Density of LuNbSi2O8 (I-4m2) as a function of biaxial strain in the (001) plane

We want the biaxial strain in the (001) plane that brings the density of LuNbSi2O8 (I-4m2) to 5.80 g/cm³. A deviation of up to 0.02 g/cm³ is accepted. The runs use SevenNet-l3i5+D3(BJ), in SevenNet. We can only run the calculations at -3, -1.5, 0, +1.5 and +3 %.

Run one, at 0 %, returns 5.72 g/cm³.

The result so far is too low. Physics gives a guide here: stretching a crystal usually lowers its density. Following it, we choose -1.5 % and obtain 5.84 g/cm³.

We stop here with no setting found. Between the neighbours -1.5 % and 0 %, the results straddle 5.80 g/cm³. Neither is within the tolerance. -1.5 % is nearest, giving 5.84 g/cm³. A straight line through both results hits the target at around -1.0 %.